Choice of pressure for a target density in Ba2CuAuAs2 (P-6m2)

Problem: at which pressure does the density of Ba2CuAuAs2 (P-6m2) reach 7.381 g/cm³, within 0.040 g/cm³? Calculations with r2SCAN in VASP 6.6.1 answer this. The calculations are restricted to the settings 0, 2, 4, 6 and 8 GPa.

At 8 GPa, the first run yields 8.010 g/cm³.

The value so far is too high. Since pressure raises the density, the next run uses 4 GPa. It gives 7.621 g/cm³.

The linear estimate from the last two runs is about 1.5 GPa. The next run is at the nearest setting, 2 GPa, and gives 7.403 g/cm³.

The result lies within the tolerance, and the search stops here, after three runs.